## Finding a crystal with a target density among crystals that contain oxygen

Here we search among 15 crystals that contain oxygen for a crystal with a density of 1.96 g/cm³, give or take 0.10 g/cm³. Each candidate is calculated separately with rigid-ion Morse in LAMMPS. Before calculating anything, we collect the known mean atomic mass of every candidate in a table.

```
candidate             mean atomic mass (u)
SnO2 (P6_3/mmc)                         50
Li2O (antifluorite)                     10
ZrCoO3 (R-3)                            40
Zr3GeO8 (C2/m)                          40
Si2GeSnO8 (Immm)                        31
Mg3Zn2O5 (R-3m)                         28
SnSiO4 (Immm)                           35
Ca2TiSiO6 (Fm-3m)                       25
TiSiO4 (Imm2)                           23
Ca2MgO3 (P-3m1)                         25
Sr4Ti3O10 (I4/mmm)                      38
Ba3ZrTiSnO9 (Amm2)                      54
SrCaZrTiO6 (P-42_1m)                    36
Sc2Sn2O7 (C2/m)                         40
CaSnO3 (Amm2)                           41
```

For crystals that contain oxygen, earlier results suggest that a higher mean atomic mass usually goes together with a higher density. This gives us a useful hint about which candidate to try next.

The first candidate is Ba3ZrTiSnO9, and the calculation gives a density of 6.50 g/cm³. To bring the value down toward the target, we pick a crystal with a lower mean atomic mass, namely TiSiO4 with 23 u. It yields 1.87 g/cm³. This crystal therefore meets the target of 1.96 g/cm³ within the tolerance, and the search stops after two runs.